**Searching crystals of four elements for a chosen density**

Among 12 crystals of four elements, we look for one whose density is 10.52 g/cm³, give or take 0.20 g/cm³, using PBE in VASP 6.6.1 to calculate one candidate after another.

For each candidate, the table below gives its mean atomic mass, which is known beforehand.

```
candidate            mean atomic mass (u)
Cs2InAgCl6 (Fm-3m)                     70
ScAlBr4Cl2 (P-1)                       58
HfSiSnC (P3m1)                         84
Cu2Au4Pd3Sb3 (P3m1)                   133
Ni2PtSi4Ge (P2/m)                      62
SiGePbN4 (Pm)                          52
NiCu2SnS4 (I-42m)                      54
Al2BAsN4 (Pm)                          24
TaV4CrO12 (Cmmm)                       35
GaCuBiI (P6_3mc)                      117
ZrVSiGe (Pmm2)                         61
LaBi2BrO4 (P4/mmm)                     88
```

Within crystals of four elements, earlier results link a higher mean atomic mass to a higher density in most cases. That link steers the choice.

For ScAlBr4Cl2, the first candidate, the result is 3.60 g/cm³. The result lies below the target. We move to a crystal with a higher mean atomic mass, Cu2Au4Pd3Sb3 (133 u), and get 10.53 g/cm³. That is close enough to the target to end the search, after two runs, with this crystal.